Which of 11 crystals that contain zirconium has a density of states near the Fermi level of 0.56 states/eV per atom, within 0.02 states/eV per atom? To answer this, optB88-vdW calculations in SIESTA were run for one candidate at a time. Structure relaxation had been done earlier with r2SCAN.

For all candidates, the mean atomic mass was known beforehand:

```json
[
  {"candidate": "Zr3HfC4 (Pm-3m)", "mean atomic mass (u)": 62.5},
  {"candidate": "Zr3TaC4 (Pm-3m)", "mean atomic mass (u)": 62.8},
  {"candidate": "Zr3TiC4 (Pm-3m)", "mean atomic mass (u)": 46.2},
  {"candidate": "ZrTiC2 (Pmmn)", "mean atomic mass (u)": 40.8},
  {"candidate": "ZrHf5C2 (C2)", "mean atomic mass (u)": 126.0},
  {"candidate": "Zr3N2 (R-3c)", "mean atomic mass (u)": 60.3},
  {"candidate": "ZrN (rock salt)", "mean atomic mass (u)": 52.6},
  {"candidate": "BaSrZrNbO6 (Pmmm)", "mean atomic mass (u)": 50.5},
  {"candidate": "ZrNi2PtSi4 (Pm)", "mean atomic mass (u)": 64.5},
  {"candidate": "ZrHf5N2 (C2)", "mean atomic mass (u)": 126.5},
  {"candidate": "ZrTaSi (Ima2)", "mean atomic mass (u)": 100.1}
]
```

Earlier results for crystals that contain zirconium showed that those with a higher mean atomic mass mostly had a higher density of states near the Fermi level. This trend guided the choice of candidates. The first candidate was Zr3N2, with a calculated density of states near the Fermi level of 0.45 states/eV per atom. Below target, so the search moved to a higher mean atomic mass: ZrNi2PtSi4 (64.5 u) gave 0.40 states/eV per atom. The result for ZrNi2PtSi4 moved away from the target, against the rule of thumb, so the mean atomic mass was not all that counted. The search continued. Since the value fell short of the target, ZrTaSi was chosen for its higher mean atomic mass of 100.1 u. Its result was 0.56 states/eV per atom. This was the crystal sought, and the search for 0.56 states/eV per atom ended after three runs.